The search concerns AlAgS2 (P3m1) and asks which share of S replaced by Te brings its maximum gap near the Fermi level to 2.691 eV, within 0.080 eV. The answer is obtained from HSE06 calculations in the unnamed code. Calculations are available only at 0, 2.78, 5.56 and 12.5 %.

At 5.56 %, the starting point, the calculation gives 2.371 eV. This is below the target. As a single run does not show which direction to take, a second run is made at 12.5 %. It gives 1.979 eV. The previous step proved to be in the wrong direction. The next run is placed on the other side, at 2.78 %, and returns 2.431 eV. Since the previous step went the right way but fell short, the next setting lies further on, at 0 %. It gives 2.842 eV. No available setting meets the target. The results for the adjacent settings 0 % and 2.78 % bracket 2.691 eV, yet both fall outside the tolerance. The nearest result is that of 0 %, namely 2.842 eV, and a straight line between the two results reaches the target at roughly 1.0 %.